To find which of 11 crystals that contain oxygen reaches a density of 2.1 g/cm³ (within 0.2 g/cm³), I ran PBE in the unnamed plane-wave code on one candidate after another.

For each candidate I already had the mean atomic mass, shown in this table.

| candidate | structure | mean atomic mass (u) |
|---|---|---|
| Na2Al2O | P6/mmm | 23 |
| Zn4SeO3 | I-42m | 49 |
| CO | P4/nmm | 14 |
| Zn2Cd3O5 | C2 | 55 |
| La2Y2O | P4/mmm | 94 |
| SnO2 | Pnnm | 50 |
| Te3O7 | R-3m | 49 |
| Si2O | Imma | 24 |
| BaZrO3 | cubic perovskite | 55 |
| HfO3 | P6_3/mmc | 57 |
| Zn2O | P3m1 | 49 |

Among crystals that contain oxygen, a higher mean atomic mass has mostly gone with a higher density in earlier results. I relied on that when picking candidates. The first candidate is BaZrO3, and its density comes out as 6.1 g/cm³. Since the value is too high, the next choice is Na2Al2O, whose mean atomic mass is lower at 23 u. The result is 1.7 g/cm³. A linear estimate from the last two results gives a mean atomic mass of roughly 26 u, so I went with Si2O (24 u), the closest left, and got 2.1 g/cm³. So this crystal is the answer, after three runs.